One at a time, 12 crystals that contain iron are calculated with PET-OMat-S in UPET 0.3.1 until one reaches a longitudinal speed of sound of 6.103 km/s, within 0.050 km/s.

For each candidate, the volume per atom from earlier calculations is as follows:

```
candidate    structure  volume per atom (Å³)
FeCo8Ni3         P-31m                 10.89
Fe2Ni2Ru          I4mm                 11.79
Fe6NiPtB8           C2                  8.38
Fe2CoNi           Cmmm                 11.24
Mn2FeNi         P4/mmm                 10.85
FeCoNiCu        Pmn2_1                 11.27
Fe2NiCu4Pt        Amm2                 12.40
Cs2ZrFe3F12       R-3m                 18.46
Li3Fe3PdO8        R-3m                 10.22
MnFeNi2           Pmmm                 11.72
Fe3Co2Pt        P4/mmm                 12.32
AlFeNi2         P4/mmm                 11.69
```

Earlier results for crystals that contain iron show that a larger volume per atom mostly goes with a lower longitudinal speed of sound. This guides the choice.

For Mn2FeNi, the first candidate, the longitudinal speed of sound comes out as 5.240 km/s. Below the target. Next is Fe6NiPtB8, whose volume per atom is smaller at 8.38 Å³, giving 6.965 km/s. A linear estimate gives a volume per atom of about 9.61 Å³ for the target. Among those left, Li3Fe3PdO8 with 10.22 Å³ is closest, and its value is 6.054 km/s. The search ends here. This crystal meets the target of 6.103 km/s.